Exercise: the biaxial strain in the (11-20) plane that gives SiC (P3m1) a chosen mean nearest-neighbour distance

Exercise: at which biaxial strain in the (11-20) plane does the mean nearest-neighbour distance of SiC (P3m1) reach 1.8417 Å, within 0.0020 Å? Calculations with Tersoff in LAMMPS 22 Jul 2025 answer this. Only the settings -2, -1, 0, +1 and +2 % can be used for runs.

The first run, at 0 %, gives 1.8711 Å. So far the result is too high, and stretching a crystal usually moves its atoms apart. This points to -1 %, which gives 1.8560 Å. A straight line through the last two runs reaches the target at about -1.9 %. The nearest available setting is -2 %, which gives 1.8411 Å. This lies within the tolerance, so the search ends after three runs.